## Identifying a crystal of suitable mean nearest-neighbour distance among crystals of three elements

The search covers 13 crystals of three elements and seeks a mean nearest-neighbour distance of 2.137 Å, within 0.040 Å. The mean nearest-neighbour distance of each candidate is calculated separately with SCAN+rVV10 in VASP. The mean atomic mass of each candidate is already known and is listed below.

```
candidate                  mean atomic mass (u)
MgTaPt2 (P4/mmm)                         148.85
Sn2SeS3 (R-3m)                            68.76
HfCdN2 (P3m1)                             79.73
ZnCN2 (R-3m)                              26.35
ZnHg3S4 (P-43m)                           99.42
AlGaSe2 (I4/mcm)                          63.66
Hf2CN4 (P-3m1)                            60.72
NaTaO3 (cubic perovskite)                 50.39
HgPbTe2 (P4/mmm)                         165.75
SrPbO2 (Pmc2_1)                           81.70
AlAgO2 (R-3m)                             41.71
ScVO4 (I4_1/amd)                          26.65
GaInAs2 (P-4m2)                           83.60
```

The choice of candidates is guided by earlier results for crystals of three elements, in which a higher mean atomic mass mostly coincides with a larger mean nearest-neighbour distance.

Starting with ZnHg3S4, the mean nearest-neighbour distance is found to be 2.415 Å. Too high a value calls for a lower mean atomic mass, so HfCdN2 (79.73 u) follows. It gives 2.167 Å. With this result the search for a crystal matching 2.137 Å is complete.